### Search for the pressure that gives AlAgTe2 (I-42d) the wanted lattice parameter a

The aim is to find the pressure at which AlAgTe2 (I-42d) has a lattice parameter a of 6.315 Å (within 0.008 Å), using r2SCAN calculations carried out with VASP. At 0, 1.5, 3 and 4.5 GPa, and at no other setting, runs could be performed.

At 4.5 GPa, the initial value is 6.216 Å. The value obtained so far is too low. Since pressure usually shortens the lattice parameters, the next run uses 3 GPa, which gives 6.258 Å.

Next, 1.5 GPa is chosen as the available setting nearest to 1.0 GPa, where a straight line through the last two results meets the target. It gives 6.310 Å. With this value inside the tolerance, the search is complete.